### Films that contain indium screened for surface energy

I used PBEsol in VASP to find which of 14 films that contain indium reaches a surface energy of 1.41 J/m². The tolerance was 0.05 J/m², and each run covered one candidate.

Earlier calculations give the mean nearest-neighbour distance of each candidate. Here they are:

| candidate | crystal structure | film | mean nearest-neighbour distance (Å) |
|---|---|---|---|
| InAgBi(100) | Imm2 | 8.0 Å | 2.8663 |
| Ga2In3Sb5(100) | C2 | 5.0 Å | 2.7597 |
| Ga2InSbP2(11-20) | P3m1 | 4.1 Å | 2.3918 |
| In4Cu(110) | Ccce | 5.5 Å | 2.6442 |
| Ca2In(010) | Pnma | 10.6 Å | 3.2774 |
| InAlN2(11-20) | R3m | 6.6 Å | 1.9006 |
| Sr2InPO6(110) | Fm-3m | 10.9 Å | 1.9345 |
| InNi2Sb(010) | Pmn2_1 | 18.3 Å | 2.5375 |
| AlIn2P3(010) | Cc | 3.5 Å | 2.3933 |
| GaInBi2(001) | P-4m2 | 9.6 Å | 2.9757 |
| Sc2InN3(10-10) | P-3m1 | 11.1 Å | 2.1218 |
| Al2InBP4(11-20) | P3m1 | 3.8 Å | 2.1711 |
| In3As2P(010) | Imm2 | 6.4 Å | 2.5854 |
| In2O3(010) | Pbcn | 8.3 Å | 2.1076 |

The choice was guided by earlier results for films that contain indium. In those, a larger mean nearest-neighbour distance mostly came with a lower surface energy.

1. The first candidate is AlIn2P3(010). Its surface energy comes out as 0.56 J/m².
2. The result is below the target. I moved to a crystal with a smaller mean nearest-neighbour distance, Sr2InPO6(110) with 1.9345 Å. It comes out at 1.64 J/m².
3. From the last two runs, a linear estimate gives a mean nearest-neighbour distance of roughly 2.0322 Å. In2O3(010) has 2.1076 Å, the nearest of those left. The result is 1.42 J/m².

That settles it, after three runs in total.